# Finding a suitable mean nearest-neighbour distance among crystals of two elements

The task was to find which of 9 crystals of two elements had a mean nearest-neighbour distance of 2.3859 Å, within 0.0100 Å. The mean nearest-neighbour distance was calculated with PET-MAD-S 1.6 in UPET for one candidate at a time. The following table lists the candidates with their mean atomic mass, which did not need to be calculated.

| candidate | structure | mean atomic mass (u) |
|---|---|---|
| CoSe2 | Pa-3 | 72.29 |
| LiI | wurtzite | 66.92 |
| CaCu5 | F-43m | 59.63 |
| Ru2Mo | I4/mmm | 99.36 |
| MoN | NiAs type | 54.98 |
| YN | WC type | 51.46 |
| Si7Sn | Pm | 39.41 |
| Si7Ge | R3m | 33.65 |
| ZnS | NiAs type | 48.72 |

Earlier results showed a trend for crystals of two elements: those with a higher mean atomic mass mostly had a larger mean nearest-neighbour distance. This guided which candidate was tried. The search began with ZnS. Its mean nearest-neighbour distance came out as 2.5408 Å. This was too high, so a crystal with a lower mean atomic mass was chosen next: Si7Ge, whose mean atomic mass was 33.65 u. It gave 2.3595 Å. The last two results, joined by a straight line, pointed to a mean atomic mass of about 35.84 u. The next candidate was therefore Si7Sn, with 39.41 u, and it gave 2.3823 Å. This was the crystal that was being looked for, so the search ended.